# Screening crystals of three elements by volume per atom

We look for a crystal among 11 crystals of three elements with a volume per atom of 26.47 Å³, to within 0.80 Å³. Each candidate is calculated separately, using r2SCAN+rVV10 in the unnamed plane-wave code.

The table below lists the mean atomic mass of each candidate, which is already known.

| candidate | mean atomic mass (u) |
|---|---|
| Ga2SeS (P-6m2) | 63 |
| Ge2Sb2Te5 (P-3m1) | 114 |
| ZnGeO3 (Pnma) | 37 |
| CuPN2 (I-42d) | 31 |
| NbSnS4 (P-3m1) | 57 |
| Ge4Se3S (Pm) | 70 |
| Fe4Co3Pt (Im-3m) | 74 |
| Sc6BN7 (C2/m) | 27 |
| Zr2TiTe6 (C2/m) | 111 |
| TiMoTe4 (P-6m2) | 109 |
| CrAgTe2 (R3m) | 104 |

To choose the next candidate, the workflow relies on earlier results for crystals of three elements: in these, a higher mean atomic mass mostly comes with a larger volume per atom.

For the first candidate, Ge2Sb2Te5, the calculation gives 29.95 Å³.

The target lies below this result, so the search continues with TiMoTe4, which has a lower mean atomic mass of 109 u. It yields 26.72 Å³.

Since this matches 26.47 Å³ within the tolerance, the search ends with this crystal.